Which strain along a shortest lattice vector under uniaxial stress brings the electron affinity of WMoS4 (single layer) to 4.09 eV, within 0.01 eV? PBEsol calculations in Quantum ESPRESSO 7.5 are made at several settings to find out. The available settings are limited to -2, -1, 0, +1 and +2 %.

Starting at -2 % gives a value of 3.97 eV. The starting setting lay at the limit of the range, and its value was below the target. All remaining candidates lay on one side of it. 0 % was tried next and gave 4.04 eV. A straight line through the last two runs reaches the target at about +1.4 %. The nearest available setting, +1 %, gives 4.09 eV. This meets the target of 4.09 eV within the tolerance, and the search stops after three runs.